To find the biaxial strain in its plane at which the mean nearest-neighbour distance of MoTeSe (single layer) comes to 2.600 Å (within 0.001 Å), I ran PBEsol calculations in VASP. Runs were only possible at 0, +1, +2 and +3 %, so the answer is limited to those points.

At 0 %, the first calculation comes out at 2.586 Å.

Given that stretching a crystal usually moves its atoms apart and that the result is too low, +2 % is next. That run returned 2.600 Å.

Close enough: the result is within tolerance, and two runs were needed in total.